## H4C8N (P-1): setting the change in volume per atom by varying the pressure

The aim is to find the pressure that brings the change in volume per atom of H4C8N (P-1) to −3.132 %, with a tolerance of 0.300 %. Runs were done with rVV10 in the unnamed code. Only a fixed set of settings can be used for the runs, namely 0.5, 1, 1.5 and 2 GPa.

At 1 GPa, a value of −5.803 % is obtained.

As the result is too low and the direction is not yet clear from one point, 0.5 GPa was tried as well. This gives −3.265 %. With this, the tolerance is satisfied and the search was stopped.